I searched for the biaxial strain in the (0001) plane at which the density of Si3SnC4 (P3m1) is 4.26 g/cm³, give or take 0.01 g/cm³, using PET-MAD-S 1.6 in UPET. For the setting itself, the options are limited to 0, +0.75, +1.5 and +2.25 %.

Starting at +0.75 %, the calculation gave 4.38 g/cm³. With the current value too high, and given that stretching a crystal usually lowers its density, the sensible next step was +2.25 %. It produced 4.26 g/cm³. With 4.26 g/cm³ at +2.25 %, the target of 4.26 g/cm³ is reached, in two runs altogether.